This search looks for a crystal with a minimum direct gap of 3.077 eV, within 0.100 eV, among 9 crystals of space group Pm. The minimum direct gap is calculated with optB88-vdW in SIESTA, one candidate at a time. The calculations start from structures that had already been relaxed with PBEsol. The table below gives the known mean atomic mass of each candidate.

```
candidate   mean atomic mass (u)
Y2GaBN4                    39.30
Si2GeN4                    26.40
Si2GeSn3N8                 42.64
Ge3SnS4                    58.10
Ge3SnTe4                  105.88
GaIn3O6                    51.02
Ta3VO10                    53.84
AlGaAsP                    50.65
K2PNO6                     21.92
```

For crystals of space group Pm, earlier results show a trend. Where the mean atomic mass is higher, the minimum direct gap is mostly smaller. The choice of candidates follows this trend.

1. Ge3SnS4 is calculated first. It gives 0.189 eV.
2. Since the value is too low, the next crystal needs a lower mean atomic mass. K2PNO6 has a mean atomic mass of 21.92 u. Its calculated value is 3.084 eV.

The sought crystal has been found. No further candidates are checked.